### Search over shear strain between [110] and [001] for a target minimum direct gap of BeTe (zinc blende)

For BeTe (zinc blende), the shear strain between [110] and [001] is sought at which the minimum direct gap equals 3.35 eV to within 0.03 eV. The runs were made in GPAW with PBEsol+D3(BJ). Relaxation of the crystal structures was carried out earlier with HSE06. Calculations can be carried out only at the following settings: 0, +2.25, +4.5 and +6.75 %.

A first run was made at 0 %, giving 3.65 eV. The first run was made at an end of the available range, and the value obtained was too high. Only settings on one side therefore remain, and +2.25 % is used next. A value of 3.53 eV is obtained. Since the last step moved in the right direction but fell short, a run further on, at +4.5 %, was made and gave 3.34 eV. This agrees with the target of 3.35 eV within the tolerance. The search is therefore completed, after three runs.